Search over biaxial strain in the (010) plane for a target volume per atom in Sc2AlGaSiO8 (Cm)

At which biaxial strain in the (010) plane does the volume per atom of Sc2AlGaSiO8 (Cm) come to 10.713 Å³, within 0.020 Å³? We answer this with PET-MAD-S 1.6 runs in UPET. The setup allows runs at -1, 0, +1 and +2 % and at no other settings.

We start at 0 % and get 10.387 Å³. So far the value is too low, and stretching a crystal usually gives it more volume. This points to +2 % as the next setting. It gives 10.703 Å³. This is within the tolerance, so the search stops here.